Search over 16 crystals that contain hafnium for a maximum zone-centre phonon frequency without LO shift of 895 cm⁻¹, to within 30 cm⁻¹. Calculations: PBEsol in the unnamed code, one crystal at a time. Before starting, the mean atomic mass of each crystal is available, as follows.

| candidate | structure | mean atomic mass (u) |
|---|---|---|
| HfFe2 | cubic Laves | 97 |
| ZrHf3N4 | P4/mmm | 85 |
| Hf2TiO6 | C222 | 56 |
| Zr3HfO8 | C222 | 48 |
| Hf2TiCN2 | P-3m1 | 74 |
| SrHf2PbO6 | P4mm | 75 |
| Hf3Ta5N8 | Amm2 | 97 |
| BaSrHfSnO6 | Pmmm | 62 |
| HfO2 | Pbca | 70 |
| HfSi5C6 | P3m1 | 33 |
| Hf2AlCu | Heusler | 112 |
| HfTi2WSi4 | Pmm2 | 71 |
| HfTiO4 | P2_1/c | 48 |
| ZrHf2MoPb2 | Immm | 160 |
| SrHfAl2O6 | R32 | 42 |
| HfGeO4 | P6_3mc | 53 |

Earlier results for crystals that contain hafnium show that those with a higher mean atomic mass mostly have a lower maximum zone-centre phonon frequency without LO shift. Used this to choose the next candidate.

Began with HfTi2WSi4 and got 417 cm⁻¹.

Result below target. Next candidate HfSi5C6, whose mean atomic mass of 33 u is lower. It gives 900 cm⁻¹.

This is the crystal sought (target 895 cm⁻¹). Search stopped after two runs.